# Tuning the volume per atom of SrPtTeO6 (P312) by varying the biaxial strain in the (0001) plane

This search looked for the biaxial strain in the (0001) plane that gave SrPtTeO6 (P312) a volume per atom of 13.505 Å³, within 0.030 Å³. The volume per atom was calculated with r2SCAN+D3(BJ), using the unnamed plane-wave code. Runs were possible only at the settings -4.5, -3, -1.5 and 0 %, so the calculations were limited to these values.

At 0 %, the first calculation gave 14.069 Å³. At this point the value was too high. From physics, stretching a crystal usually gives it more volume. Following this, -3 % was run next and gave 13.696 Å³. A linear estimate from the last two runs put the target at about -4.5 %. The closest setting available was -4.5 %, and the run there gave 13.498 Å³. Since this lay within the tolerance, no further runs were needed, and three runs had been made in total.